Searching crystals of space group P-42_1m for a wanted formation energy

Among 9 crystals of space group P-42_1m, we looked for one with a formation energy of -2.67 eV/atom, within 0.10 eV/atom. The formation energy was calculated with PBEsol in Quantum ESPRESSO, candidate by candidate.

Each candidate had a mean nearest-neighbour distance from previous calculations. These values are listed below.

| candidate | mean nearest-neighbour distance (Å) |
|---|---|
| NaSn5 | 2.90 |
| NaPb5 | 3.09 |
| HfNbO4 | 2.04 |
| HfSnO4 | 2.07 |
| NaLiGa2Te4 | 2.66 |
| NaGe5 | 2.54 |
| NaSi5 | 2.41 |
| MgTa2O6 | 1.92 |
| HfSiO4 | 1.83 |

We relied on a trend seen in crystals of space group P-42_1m. Where the mean nearest-neighbour distance was larger, the formation energy was mostly higher too. The next candidate was picked on that basis.

We started with NaGe5. It gave 0.01 eV/atom. Too high. The next candidate needed a smaller mean nearest-neighbour distance. HfSiO4 had 1.83 Å and gave -3.06 eV/atom. We drew a straight line through the last two results. It reached the target at a mean nearest-neighbour distance of about 1.92 Å. The closest remaining candidate was MgTa2O6 (1.92 Å). It gave -2.92 eV/atom. Fitting a straight line to the last two results gave a mean nearest-neighbour distance of about 2.08 Å. The next run was on HfSnO4, with 2.07 Å. The value was -2.65 eV/atom. The crystal matched the target. We stopped here.